The task is to find the pressure at which the density of ZnGeAsN (P3m1) reaches 6.02 g/cm³, to within 0.02 g/cm³. Calculations with PBE+D3 in GPAW are used to answer it. Only the settings 0, 2.5, 5 and 7.5 GPa are available for calculation.

Starting at 2.5 GPa, the value obtained is 5.75 g/cm³. The value so far is too low. Since pressure raises the density, the next setting is 5 GPa, on the side this indicates. It gives 5.90 g/cm³. The last two runs, joined by a straight line, point to about 7.0 GPa. The run at 7.5 GPa, the nearest available, gives 6.03 g/cm³. That is close enough to the target, and the search stops at this point.